This section searches 8 crystals of space group Amm2 that contain phosphorus for a Debye temperature of 216.48 K, within 10.00 K. Calculations are done individually with MACE 0.3.16, using MACE-MPA-0.

Known values of the mean atomic mass for all candidates are given in the following table.

| candidate | mean atomic mass (u) |
|---|---|
| BaNa3Sr2P3 | 52.72 |
| GaIn3Sb3P | 101.30 |
| Al2GaBP3N | 30.18 |
| AlGa3Sb2P2 | 67.70 |
| In4Sb3P | 106.94 |
| Al4AsP3 | 34.47 |
| Ga2In2Sb3P | 95.67 |
| Al4P3N | 26.86 |

Earlier results for crystals of space group Amm2 that contain phosphorus show that those with a higher mean atomic mass mostly have a lower Debye temperature. This guides the choice of candidates.

For Al4P3N, the first candidate, the calculated Debye temperature is 535.53 K. Too high. Moving to a higher mean atomic mass, the next run is GaIn3Sb3P (mean atomic mass 101.30 u), with a result of 200.01 K. Fitting a straight line to the last two points, the target corresponds to a mean atomic mass near 97.65 u. Ga2In2Sb3P, at 95.67 u, is the nearest candidate left and yields 214.21 K. This is the required crystal. The search is complete after three runs.